The target is a shear modulus of 16.1 GPa, with a tolerance of 0.9 GPa. There are 13 crystals of space group Cm that contain antimony to choose from. We calculate them one at a time, with SevenNet-l3i5 in SevenNet.

Before we start, let us look at what is known. Earlier calculations provide the formation energy of each candidate. The table lists them.

| candidate | formation energy (eV/atom) |
|---|---|
| Ga5InSb3AsP2 | -0.2278 |
| Al3InSb2AsP | -0.2836 |
| Al2In4Sb3N3 | -0.0010 |
| Ga2In3Sb3As2 | -0.1682 |
| Al3SbAsP | -0.3992 |
| Ga7SbAs2P4 | -0.3413 |
| AlIn4Sb5 | -0.1258 |
| LaTi2SbO6 | -2.6052 |
| Al6Sb3As2P | -0.3121 |
| AlGa3In2Sb6 | -0.1250 |
| Ga5Sb2PN2 | 0.0117 |
| Al7SbAs2P4 | -0.5114 |
| In7SbAs2P4 | -0.2088 |

Earlier work on crystals of space group Cm that contain antimony gives us a hint. If the formation energy is higher, the shear modulus is mostly lower. We follow this hint when choosing.

1. The first candidate is Al3SbAsP. Its shear modulus comes out as 29.0 GPa.
2. The value lies above the target. The next candidate should have a higher formation energy. Ga5Sb2PN2 has 0.0117 eV/atom, and it gives 12.5 GPa.
3. A straight line through the last two results puts the target at a formation energy of about -0.0780 eV/atom. Of the remaining candidates, AlGa3In2Sb6 comes nearest (-0.1250 eV/atom), and it gives 15.8 GPa.

This is the crystal we were looking for. The search stops here.